This entry looks for a minimum direct gap of 1.2 eV, to within 0.1 eV, among 11 crystals of space group I-4, calculating one candidate at a time with SCAN in VASP 6.6.1. No relaxation was part of these runs. The structures had already been relaxed with PBEsol. Known mean atomic mass for all candidates:

```
candidate,mean atomic mass (u)
LiZnPS4,33.1
Cu2ZnSnS4,54.9
ZnAgPS4,47.5
Cr2AgBiO8,45.7
Al5AsP4,33.4
Mg2SiSnP4,39.9
Ga2CdGeN4,47.6
YTlGe2N4,61.8
CaCu2SnSe4,75.2
Y2WSiO8,43.1
RbLaAu4O8,81.4
```

For crystals of space group I-4, past results show a higher mean atomic mass usually together with a smaller minimum direct gap. Candidates are picked accordingly.

1. Cu2ZnSnS4 is calculated first and gives 0.4 eV.
2. Below target, so the next pick is Y2WSiO8, whose mean atomic mass, 43.1 u, is lower. Result: 3.4 eV.
3. The linear estimate from the last two results is a mean atomic mass of about 51.8 u. Of the crystals left, Ga2CdGeN4, at 47.6 u, is nearest, and it gives 1.2 eV.

That matches the target within tolerance, and the search ends with this crystal.